**Searching among crystals with the cubic perovskite structure for a prescribed maximum zone-centre phonon frequency without LO shift**

To identify which of 11 crystals with the cubic perovskite structure reaches a maximum zone-centre phonon frequency without LO shift of 311 cm⁻¹ within 20 cm⁻¹, the maximum zone-centre phonon frequency without LO shift is calculated candidate by candidate with vdW-DF-cx as implemented in SIESTA. As a starting point, the mean nearest-neighbour distance of each candidate, as determined in earlier calculations, is shown below.

| candidate | mean nearest-neighbour distance (Å) |
|---|---|
| KHgCl3 | 2.8169 |
| KMgCl3 | 2.7088 |
| KPbCl3 | 3.0183 |
| PbTiO3 | 2.1326 |
| BaTiO3 | 2.1577 |
| KMgH3 | 2.1860 |
| CsNbSe3 | 2.7845 |
| SrHfO3 | 2.2296 |
| SrNbO3 | 2.1817 |
| KMgF3 | 2.1899 |
| LaAuO3 | 2.2391 |

The choice of candidates was guided by earlier results for crystals with the cubic perovskite structure, according to which those with a larger mean nearest-neighbour distance mostly show a lower maximum zone-centre phonon frequency without LO shift.

1. The first crystal examined is KMgF3, and its maximum zone-centre phonon frequency without LO shift is 446 cm⁻¹.
2. The value is too high, and LaAuO3, having a larger mean nearest-neighbour distance of 2.2391 Å, is therefore examined. It gives 694 cm⁻¹.
3. For LaAuO3, the result departs from the target rather than approaching it, which shows that the mean nearest-neighbour distance does not fully determine the outcome. The search proceeds. To lower the result, a crystal with a larger mean nearest-neighbour distance is selected: KMgCl3 (2.7088 Å). Its calculation yields 309 cm⁻¹.

The target of 311 cm⁻¹ is reached within the tolerance, and the search was completed after three runs with this crystal.